Using PBEsol in the unnamed plane-wave code, candidates from 11 crystals of space group I-4m2 are calculated one after another until one has a maximum zone-centre phonon frequency without LO shift of 610.7 cm⁻¹, within 20.0 cm⁻¹. Known bulk modulus of the candidates, from earlier calculations, is listed below.

| candidate | bulk modulus (GPa) |
|---|---|
| TiWC | 231.2 |
| Hf2NbAlN4 | 281.7 |
| CaCoNiSn2 | 79.8 |
| TiAgRu2 | 225.7 |
| MgZn4S5 | 74.0 |
| Be4CdTe5 | 55.8 |
| HfTi2TaN4 | 306.7 |
| In5Bi2P3 | 50.9 |
| MgZn4O5 | 139.3 |
| ZrHfNb2N4 | 302.9 |
| SrZnCuGe2 | 73.6 |

Guide for crystals of space group I-4m2, from earlier results: a higher bulk modulus mostly comes with a higher maximum zone-centre phonon frequency without LO shift.

First: SrZnCuGe2, with a maximum zone-centre phonon frequency without LO shift of 224.8 cm⁻¹. Too low, so next is Hf2NbAlN4, with its higher bulk modulus (281.7 GPa). It comes out at 657.7 cm⁻¹. Joining the last two results by a straight line points to a bulk modulus of about 259.1 GPa. Among the rest, TiWC, at 231.2 GPa, is closest. Its result is 812.9 cm⁻¹. For TiWC, the result moved away from the target. Bulk modulus does not tell the whole story, so the search continues. Since the value exceeds the target, the search moves to MgZn4O5, whose bulk modulus of 139.3 GPa is lower. Its result is 601.8 cm⁻¹. The match to 610.7 cm⁻¹ identifies this crystal as the one sought. Four runs were made in all.